### Screening crystals of space group Cm for a target value of the mean nearest-neighbour distance

Using MACE-MPA-0 in MACE, the mean nearest-neighbour distance is calculated for one candidate after another, in order to find which of 15 crystals of space group Cm reaches 1.82 Å within 0.03 Å.

The table below lists the mean atomic mass of each candidate, which is already known.

| candidate | mean atomic mass (u) |
|---|---|
| Zn3HgS4 | 65.6 |
| ZnHg2Se2S | 109.4 |
| ScIn3O6 | 48.5 |
| Sc2HfGeO7 | 41.2 |
| InBiO3 | 74.4 |
| FeCoB | 41.9 |
| AlGa7Sb3As5 | 78.4 |
| SnSeS | 76.6 |
| Ni5Cu | 59.5 |
| Sn7C | 105.4 |
| Ga3BAs3N | 57.3 |
| Ga7InAs7P | 72.4 |
| Zn3BeO4 | 33.6 |
| CrW3O12 | 49.7 |
| Ga3AsPN | 54.8 |

Earlier results for crystals of space group Cm show that those with a higher mean atomic mass mostly have a larger mean nearest-neighbour distance. This guides the choice of candidates.

The first candidate is Ga3AsPN, whose mean nearest-neighbour distance comes out as 2.17 Å. The result lies above the target. The next choice is therefore Zn3BeO4, whose mean atomic mass of 33.6 u is lower. Its result is 1.83 Å. This crystal is therefore the one sought, and the search ends.